I want to know at which pressure the band gap of MgCoO2 (R-3m) comes to 0.617 eV, within 0.006 eV. To find out, I run r2SCAN calculations in the unnamed plane-wave code. The geometries were fixed in advance by a relaxation with PBEsol, and these calculations used them as they were. I can only run the calculation at the following settings: 0, 2, 4, 6 and 8 GPa.

A run at 2 GPa comes first, and it yields 0.703 eV.

That is too high, and a single run does not tell me which way to go, so I make a second run at 6 GPa. It gives 0.645 eV.

If I draw a straight line through the last two results, it meets the target near 7.9 GPa. I run the closest available setting, 8 GPa, and obtain 0.617 eV.

This is within the tolerance, so the search ends here.

To close, I list the runs described above in the table below, kept in the order in which I ran them.

| pressure (GPa) | band gap (eV) |
|---|---|
| 2 | 0.703 |
| 6 | 0.645 |
| 8 | 0.617 |